This memo tracks a search over 13 films that contain tellurium. Target electron affinity: 4.03 eV, within 0.05 eV. Runs use PBEsol in the unnamed code, one crystal at a time. Earlier calculations give the band gap of each candidate:

```
candidate           crystal structure                     film  band gap (eV)
TeO2(100)                    P4_12_12                    7.3 Å          2.900
Mg2TeS(11-20)                    P3m1                    8.6 Å          2.511
Zn4HgTe2Se3(11-20)                R3m                    8.3 Å          1.391
Sc6TeO12(11-20)                   R-3                    9.2 Å          3.217
ThSbTe(100)                    P4/nmm                    8.8 Å          0.284
ThBaTe4(110)                     C2/m                   11.4 Å          1.162
CdHgTeS(11-20)                    R3m                    4.4 Å          1.559
MgZnTe2(110)                        –  11 Å, Te at the surface          2.056
Mn3Cd2Te5(11-20)                  R3m                    4.5 Å          0.366
Ag2GeTeS2(010)                   Imm2                    5.9 Å          0.407
ZnCd3HgTe5(010)                    Cm                    4.5 Å          1.855
MgZnHgTe3(100)                   Imm2                   11.2 Å          1.191
ZnHgTeSe(11-20)                  P3m1                    8.5 Å          1.224
```

For films that contain tellurium, earlier results show a trend: those with a larger band gap mostly have a smaller electron affinity. The search uses this. CdHgTeS(11-20) is calculated first and gives 3.89 eV. The result is below target. We move to a smaller band gap and pick Zn4HgTe2Se3(11-20) (1.391 eV). Result: 3.93 eV. Too low, so we look for a smaller band gap. ZnHgTeSe(11-20) has 1.224 eV. It gives 4.05 eV. This is the crystal in question, and the search is done.